# Search among crystals of space group P-3m1 for a target basal-plane phonon-limited resistivity at 300 K

Which of 8 crystals of space group P-3m1 has a basal-plane phonon-limited resistivity at 300 K of 9.6 μΩ cm, within 0.9 μΩ cm? The basal-plane phonon-limited resistivity at 300 K is calculated for one candidate at a time with r2SCAN in the unnamed code. Earlier calculations give the Drude plasma energy of each candidate:

```
candidate  Drude plasma energy (eV)
Zr3C2N                         5.17
Al2Cu                          7.71
Al3Ni2                         5.38
AuRhSn2                        6.89
HfTaC2                         5.15
HfNb2C3                        5.30
Ru3Si2                         6.24
TiNb2C3                        6.18
```

For crystals of space group P-3m1, previous results link a higher Drude plasma energy to a lower basal-plane phonon-limited resistivity at 300 K in most cases, which informs the next choice.

The first candidate is HfNb2C3, with a calculated basal-plane phonon-limited resistivity at 300 K of 27.6 μΩ cm. Since the value is above the target, a candidate with a higher Drude plasma energy follows: AuRhSn2, at 6.89 eV. Result: 9.7 μΩ cm. It matches the target of 9.6 μΩ cm. Search complete after two runs.